The question is at which share of Te replaced by Se the lattice parameter a of PdTe2 (CdI2 type) equals 3.9650 Å, to within 0.0100 Å. It is answered by PET-OMAD-S calculations carried out in UPET 0.3.1. Runs are available only at the following settings: 0, 37.5, 50, 87.5 and 100 %.

At 0 %, the calculated value is 4.0932 Å. The first run used a setting at one end of the available range and gave a value above the target. Only settings on one side remain. The next run uses 50 % and gives 3.9334 Å. A straight line through the last two runs reaches the target at about 40 %. The nearest available setting is 37.5 %, which gives 3.9694 Å. The tolerance is met. No further runs are made.